**On the pressure needed for a given volume per atom in AlInAs2 (P-4m2)**

For AlInAs2 (P-4m2), the aim is a volume per atom of 24.01 Å³, within 0.10 Å³, and the pressure needed for it is sought through calculations with PBEsol in Quantum ESPRESSO 7.5. Runs could be performed at 0, 2, 4, 6 and 8 GPa and at no other settings.

The search begins at 0 GPa, which gives 25.36 Å³. The value so far was too high. Since pressure lowers the volume per atom, the next run moved to 2 GPa, which gave 24.63 Å³.

The last two runs, joined by a straight line, point to about 3.7 GPa. The closest available setting, 4 GPa, gives 23.99 Å³. The result falls within the tolerance, which concluded the search.